The search concerns W2MoSi6 (C222) and asks which pressure brings its volume per atom to 12.53 Å³, within 0.04 Å³. The answer is obtained from PBEsol calculations in GPAW. Calculations are available only at 0, 4, 8, 12 and 16 GPa.

The search begins at 0 GPa, where the result is 13.33 Å³. So far the result is too high. It is known that pressure lowers the volume per atom. The search therefore moves to 8 GPa, and the result there is 12.90 Å³.

A linear estimate from the last two runs places the target at about 14.9 GPa. The run is made at 16 GPa, the nearest available setting, and gives 12.54 Å³. This lies within the tolerance, and no further runs are required.